## Screening crystals that contain indium for a target formation energy

We look for a crystal among 14 crystals that contain indium whose formation energy is -0.3594 eV/atom, to within 0.0300 eV/atom. Each candidate is calculated in turn, using PET-OMAD-S in UPET 0.3.1.

The candidates and their volumes per atom, known from earlier calculations, are shown in the table below.

```json
[
  {"candidate": "In4Sb3As (P-43m)", "volume per atom (Å³)": 32.915},
  {"candidate": "Ga2In4Sb3As3 (Cm)", "volume per atom (Å³)": 29.308},
  {"candidate": "Al5InAs3N3 (P3m1)", "volume per atom (Å³)": 16.306},
  {"candidate": "InAgSeS (R3m)", "volume per atom (Å³)": 20.395},
  {"candidate": "InPt3 (Cu3Au type)", "volume per atom (Å³)": 15.897},
  {"candidate": "In2AsP (P2_13)", "volume per atom (Å³)": 24.356},
  {"candidate": "AlGa2In2As3P2 (Cm)", "volume per atom (Å³)": 23.718},
  {"candidate": "Al3GaInB3N8 (Pm)", "volume per atom (Å³)": 9.242},
  {"candidate": "In4Sb3As (Amm2)", "volume per atom (Å³)": 32.917},
  {"candidate": "YAlIn2N4 (Pm)", "volume per atom (Å³)": 14.570},
  {"candidate": "Al3InBAs5 (R3m)", "volume per atom (Å³)": 22.059},
  {"candidate": "Ca2InN (Cmcm)", "volume per atom (Å³)": 21.395},
  {"candidate": "Al3Ga2InSb6 (P1)", "volume per atom (Å³)": 29.723},
  {"candidate": "InRuPb (Imma)", "volume per atom (Å³)": 22.014}
]
```

Earlier results indicate a rule for crystals that contain indium. Those with a larger volume per atom mostly show a higher formation energy. The search relies on this rule.

First, Al3Ga2InSb6 is calculated. The result is -0.1040 eV/atom. The target is lower than this result. A candidate with a smaller volume per atom is therefore chosen. AlGa2In2As3P2, at 23.718 Å³, gives -0.2994 eV/atom. A straight line through the last two results puts the target at a volume per atom of about 21.874 Å³. Of the crystals left, InRuPb comes nearest with 22.014 Å³, and it gives 0.2160 eV/atom. The result for InRuPb runs against the rule. Clearly volume per atom is not the only factor. Since the last result exceeded the target, YAlIn2N4 was tried next, as its volume per atom of 14.570 Å³ was smaller. It gave -0.7227 eV/atom. The target is estimated at a volume per atom of about 17.451 Å³ by a straight line through the last two points, and Al5InAs3N3, with 16.306 Å³, is the closest remaining choice. It gives -0.4446 eV/atom. Too low, so we move to a larger volume per atom. The candidate is InAgSeS, at 20.395 Å³. The calculation yields -0.3532 eV/atom. The target is reached with InAgSeS, at -0.3532 eV/atom. This took six runs.